I search 10 crystals that contain aluminium for a band gap of 1.759 eV, within 0.100 eV. Each candidate gets its own HSEsol calculation in VASP. The structures come from an earlier relaxation with PBE, not with the method used here.

The mean atomic mass is known for all candidates, as listed below.

\begin{tabular}{lrr}
\hline
candidate & structure & mean atomic mass (u) \\
\hline
Sc2AlInN4 & P3m1 & 36 \\
Al2SbP & P3m1 & 52 \\
Al2SbP & P-4m2 & 52 \\
Al5SbAs3P & Imm2 & 51 \\
Al3As2PO12 & C2 & 25 \\
Al3In3SbAs2P3 & Pm & 66 \\
ScAlInN3 & P3m1 & 38 \\
AlB2N3 & Imm2 & 15 \\
Al3In3Sb4AsP & Cm & 85 \\
Sc3AlN4 & P4/mmm & 27 \\
\hline
\end{tabular}

The choice follows a trend from earlier results for crystals that contain aluminium: a higher mean atomic mass mostly comes with a smaller band gap.

I start with Al3In3Sb4AsP, which gives 0.243 eV. The result falls short, so a crystal with a lower mean atomic mass comes next. For Al3In3SbAs2P3 (66 u) I get 0.583 eV. Too low, so I move to a lower mean atomic mass. Al2SbP (P3m1) has 52 u and comes out at 0.816 eV. Since the result lies below the target, I pick ScAlInN3, whose mean atomic mass is lower at 38 u. It gives 2.072 eV. Too high, so I move to a higher mean atomic mass. Al5SbAs3P has 51 u and comes out at 1.728 eV. This meets the target 1.759 eV within the tolerance, and the search ends with this crystal.